We seek the biaxial strain in the (001) plane for which the mean nearest-neighbour distance of CuO (P4_2/mmc) equals 1.9495 Å within 0.0010 Å. The calculations are done with SevenNet-l3i5 using SevenNet 0.13.0. Runs were possible only at the settings -2.4, -1.2, 0, +1.2 and +2.4 %.

The first run, at 0 %, gives 1.9546 Å. The result so far is too high. It is known that stretching a crystal usually moves its atoms apart. The next run therefore uses −2.4 %. It gives 1.9442 Å. A straight line through the last two runs reaches the target at about −1.2 %. The nearest available setting is −1.2 %. It gives 1.9492 Å. The result falls within the tolerance. In total, the search took three runs.